Our task is to find, among 8 crystals that contain platinum, a crystal with a density of 10.8 g/cm³, within 0.3 g/cm³. Each candidate is calculated in turn with r2SCAN, using VASP.

The table below lists the mean atomic mass of every candidate, which is known in advance.

| candidate | structure | mean atomic mass (u) |
|---|---|---|
| PtWMo2 | Amm2 | 142.71 |
| TiCo2PtSi4 | Pm | 59.14 |
| NbPtRu2 | Heusler | 122.53 |
| Al3Pt | P-6m2 | 69.01 |
| Pd4Pt2Si3 | Amm2 | 100.01 |
| CoPt | CsCl type | 127.01 |
| Mg2Pt | P6_222 | 81.23 |
| NiPdPt2Si4 | Pm | 83.45 |

Since earlier results for crystals that contain platinum mostly pair a higher mean atomic mass with a higher density, we can use the mean atomic mass to steer the search among these candidates.

Our first choice is PtWMo2, for which we obtain 15.3 g/cm³.

As the last result is too high, we pick NbPtRu2, whose mean atomic mass of 122.53 u is lower, and find 13.4 g/cm³.

A straight line through the last two results puts the target at a mean atomic mass of about 94.92 u. Of the crystals left, Pd4Pt2Si3 comes nearest, with 100.01 u, and it gives 11.6 g/cm³.

The straight line through the two most recent results reaches the target at a mean atomic mass of about 90.00 u. Choosing the nearest remaining crystal, NiPdPt2Si4 with 83.45 u, we find 9.7 g/cm³.

At this point the search can go no further. The rule we have followed, together with what the calculations have shown, puts the mean atomic mass of the wanted crystal somewhere between 83.45 u and 100.01 u, yet none of the remaining candidates lies there. Of everything computed in the four runs, the value for Pd4Pt2Si3 came closest, at 11.6 g/cm³.